Among 15 films with (111) faces, a crystal with a surface energy of 1.012 J/m² is sought, within a tolerance of 0.090 J/m². Each candidate is calculated in turn, with CHGNet 0.3.0 in the chgnet package. From previous calculations, the following values of the mean nearest-neighbour distance are known for the candidates.

| candidate | crystal structure | film | mean nearest-neighbour distance (Å) |
|---|---|---|---|
| Fe3Ni(111) | Cu3Au type | 6.2 Å | 2.52 |
| FePd3(111) | Cu3Au type | 8.8 Å | 2.61 |
| Sn(111) | fcc | 8.2 Å | 3.30 |
| VPt3(111) | Cu3Au type | 4.5 Å | 2.57 |
| W(111) | bcc | 12.9 Å | 2.67 |
| Ru(111) | fcc | 19.6 Å | 2.64 |
| Mo(111) | bcc | 10.0 Å | 2.61 |
| Cs2PtI6(111) | Fm-3m | 13.0 Å | 3.02 |
| K2S(111) | antifluorite | 17.2 Å | 3.24 |
| Ni3Sn(111) | Cu3Au type | 6.4 Å | 2.55 |
| Au(111) | fcc | 9.6 Å | 2.88 |
| Ti(111) | fcc | 9.5 Å | 2.76 |
| Co(111) | fcc | 16.0 Å | 2.44 |
| Ni3Pd(111) | Cu3Au type | 6.3 Å | 2.52 |
| MgTe2(111) | Pa-3 | 4.1 Å | 2.75 |

The choice is guided by a trend seen in earlier results for films with (111) faces: where the mean nearest-neighbour distance is larger, the surface energy is mostly lower. The search began with K2S(111). Its surface energy came out as 0.099 J/m². The value lies below the target. The next calculation was for Cs2PtI6(111), which has a smaller mean nearest-neighbour distance (3.02 Å), and the result was 0.021 J/m². Against expectation, Cs2PtI6(111) gave a result further from the target. The mean nearest-neighbour distance does not account for everything, and the search goes on. As the value is too low, the search moved to a smaller mean nearest-neighbour distance, choosing MgTe2(111) (2.75 Å). The calculation gave 0.322 J/m². As the value is too low, the search moved to a smaller mean nearest-neighbour distance, choosing Ni3Sn(111) (2.55 Å). The calculation gave 1.071 J/m². This identifies the crystal in question, and no further candidates were examined.